At which strain along [100] under uniaxial stress does the minimum direct gap of Zr2HfSiO8 (C2/m) reach 4.526 eV, within 0.009 eV? Calculations with HSE06@PBE in GPAW 26.7.0 answer this. All crystal structures had been relaxed with PBEsol before these calculations. We can run at -3, -2, -1 and 0 % and at no other setting.

At -1 %, the starting value is 4.471 eV. Since the value is too low and one run leaves the direction open, we test -3 % and get 4.588 eV.

A linear estimate from the last two runs puts the target at about -1.9 %, so we run the closest setting, -2 %, and get 4.529 eV. The result is within tolerance, which ends the search after three runs.